# Finding a crystal with the wanted volume per atom among crystals of space group Cm

The aim is to find, among 11 crystals of space group Cm, one whose volume per atom is 8.920 Å³ to within 0.800 Å³. Each candidate is calculated in turn with LDA, using VASP.

The table below lists the mean atomic mass of each candidate, which is already known.

| candidate | mean atomic mass (u) |
|---|---|
| Cs2Zn2Sb2SeS5 | 73.28 |
| SiGe6Sn | 72.82 |
| HfTi2WO8 | 48.84 |
| Bi5SbTe5Se4 | 141.37 |
| Ru5Mo | 100.22 |
| AlBN2 | 16.45 |
| AlIn5Sb5As | 107.07 |
| GaIn4P5 | 68.39 |
| ZnSn2SeS2 | 74.32 |
| ZnCd3Te4 | 114.13 |
| Mg5CdO6 | 27.49 |

Past results for crystals of space group Cm point the way: a higher mean atomic mass has mostly come with a larger volume per atom, and the choice follows from that.

First up is Bi5SbTe5Se4, with a volume per atom of 30.099 Å³.

Being too high, this points towards a lower mean atomic mass. The candidate HfTi2WO8, with a mean atomic mass of 48.84 u, gives 12.424 Å³.

A linear estimate based on the last two results gives a mean atomic mass of roughly 30.50 u. Among those left, Mg5CdO6 is closest at 27.49 u. Its result is 12.201 Å³.

The value lies above the target, and AlBN2, whose mean atomic mass of 16.45 u is lower, is tried next. The result is 8.822 Å³.

That matches the target of 8.920 Å³, and the search ends after four runs.